We are looking among 10 crystals that contain oxygen for one with an elastic constant C12 of 73.47 GPa, give or take 5.00 GPa. Each candidate is calculated separately with PBEsol in CP2K. Earlier calculations provide the formation energy for every candidate, listed in the following table.

\begin{tabular}{lrr}
\hline
candidate & structure & formation energy (eV/atom) \\
\hline
Sr3ZnO4 & Pm-3m & -2.260 \\
Ba3InO & Pm-3m & -1.269 \\
TiO2 & fluorite & -2.912 \\
InPO4 & I4\_1/amd & -1.944 \\
HfO2 & P4\_2/nmc & -3.702 \\
LaScO3 & P-6m2 & -3.202 \\
ScAuO2 & R-3m & -2.271 \\
Ba2TaSnO6 & P4/mmm & -2.638 \\
LaLuO3 & P3m1 & -3.441 \\
LaLuO3 & P-6m2 & -3.235 \\
\hline
\end{tabular}

We can use what is known for crystals that contain oxygen. In earlier results, those with a higher formation energy mostly had a lower elastic constant C12, so that is how we pick.

Starting with InPO4, we get 34.87 GPa. Below the target, so a lower formation energy is next: ScAuO2 with -2.271 eV/atom. Result: 76.11 GPa. That matches the target 73.47 GPa within the tolerance, so this is the crystal we wanted.